**Exercise: screening crystals that contain titanium by minimum direct gap**

The task is to find, among 8 crystals that contain titanium, one whose minimum direct gap is 3.0 eV to within 0.1 eV. Each candidate is calculated in turn with PBEsol0 in PySCF 2.15.1. These calculations start from structures that had already been relaxed with PBEsol.

To guide the search, we use the mean atomic mass of each candidate, which is already available:

| candidate | structure | mean atomic mass (u) |
|---|---|---|
| TiPtGe | half-Heusler | 105 |
| TiPtSi | half-Heusler | 90 |
| PbTiO3 | cubic perovskite | 61 |
| TiO2 | I4_1/amd | 27 |
| BaTiO3 | cubic perovskite | 47 |
| SrTiO3 | cubic perovskite | 37 |
| TiPtSn | half-Heusler | 121 |
| TiSiO4 | F-43m | 23 |

Among crystals that contain titanium, a higher mean atomic mass mostly goes with a smaller minimum direct gap, according to earlier results. This helps us choose the next candidate. The first candidate is TiPtGe, and its minimum direct gap comes out as 3.4 eV. The result is above the target. The next candidate should have a higher mean atomic mass, so we take TiPtSn (121 u) and obtain 3.0 eV. That matches the target of 3.0 eV, and the search is complete.